I looked for the biaxial strain in the (001) plane at which the volume per atom of TiGa3 (I4/mmm) reaches 15.83 Å³, within 0.02 Å³, by calculating it with rev-vdW-DF2 in VASP 6.6.1. Only -0.5, 0, +0.5 and +1 % can be used as settings.

Starting at -0.5 %, I obtain 15.47 Å³. I found the value to be too low. As stretching a crystal usually gives it more volume, the next setting to try was 0 %, and it gave 15.59 Å³. A linear estimate from the last two points gives about +1.00 %, so I chose the nearest available setting, +1 %. This yields 15.82 Å³. This run, at +1 % with 15.82 Å³, satisfies the target, and I stopped the search after three runs.